Using rigid-ion Morse in LAMMPS 22 Jul 2025, we look for the strain along [11-20] under uniaxial stress at which ScAlMgO4 (R3m) has a transverse strain of 0.27 %, give or take 0.06 %. The settings we can compute are limited to -1.6, -0.8, +0.8 and +1.6 %.

Our first run is at +0.8 % and gives -0.28 %. So far the result is too low. We know that a crystal that is stretched in one direction usually shrinks across it, and that points the search toward -1.6 %. The run with -1.6 % gave 0.54 %. A straight line through the last two runs reaches the target at about -0.81 %. The nearest available setting is -0.8 %, which gives 0.27 %. That is inside the tolerance for a target of 0.27 %, so we stop after three runs.